Finding a crystal with a target ionisation energy among films with (100) faces

The task is to find which of 11 films with (100) faces reaches an ionisation energy of 5.81 eV ±0.20 eV. Candidates are run one by one with PBEsol in VASP. Earlier calculations give the mean nearest-neighbour distance of each candidate:

| candidate | crystal structure | film | mean nearest-neighbour distance (Å) |
|---|---|---|---|
| LiSnSb(100) | Cmc2_1 | 6.4 Å | 2.86 |
| TiGeO4(100) | I-4m2 | 5.6 Å | 1.83 |
| In5As4P(100) | I-4m2 | 6.4 Å | 2.60 |
| AlGa2P3(100) | I-4m2 | 5.8 Å | 2.34 |
| ZnGeN2(100) | Pna2_1 | 5.4 Å | 1.80 |
| SnO2(100) | rutile | 11.9 Å | 2.04 |
| MgSiO3(100) | C2/m | 10.3 Å | 1.77 |
| HfTiO4(100) | P-42_1m | 4.7 Å | 1.85 |
| CeFeSi(100) | P4/nmm | 4.0 Å | 2.18 |
| Mg2Zn3Te5(100) | Imm2 | 6.6 Å | 2.63 |
| Zr3Sn2O10(100) | – | 9 Å, Sn at the surface | 2.08 |

For films with (100) faces, previous calculations show mean nearest-neighbour distance and ionisation energy mostly moving in opposite directions: a larger mean nearest-neighbour distance, a lower ionisation energy. The choice follows from that.

First up: In5As4P(100), giving 4.95 eV.

Too low. A smaller mean nearest-neighbour distance should help, so the next candidate is CeFeSi(100), with a mean nearest-neighbour distance of 2.18 Å. It gives 3.27 eV.

CeFeSi(100) breaks the rule of thumb and moves away from the target. The mean nearest-neighbour distance isn't everything. As the value fell short of the target, MgSiO3(100), whose mean nearest-neighbour distance is smaller at 1.77 Å, was calculated next and gave 6.53 eV.

A linear estimate from the last two points gives a mean nearest-neighbour distance of about 1.86 Å. HfTiO4(100) (1.85 Å) is nearest and gives 7.81 eV.

That went against the rule of thumb: HfTiO4(100) is further from the target, so more than the mean nearest-neighbour distance matters. Since the value is too high, the next candidate is Zr3Sn2O10(100), whose mean nearest-neighbour distance is larger (2.08 Å). Result: 5.63 eV.

That is the one, so no further candidates need to be checked.